Target: mean nearest-neighbour distance of CrMoC2 (R-3m) equal to 2.090 Å within 0.002 Å, varying biaxial strain in the (0001) plane. Method MACE-MPA-0, code MACE. The setting can only take the values -2, -1, 0, +1 and +2 %.

The initial calculation at 0 % gives 2.085 Å.

The value so far is too low. Since stretching a crystal usually moves its atoms apart, the next setting to try is +1 %, which gives 2.093 Å.

The search ends without a setting inside the tolerance. 2.090 Å lies between the results of the neighbouring settings 0 % and +1 %. Of the two, +1 % is closer, with 2.093 Å. Drawing a straight line between both results gives about +0.6 % at the target.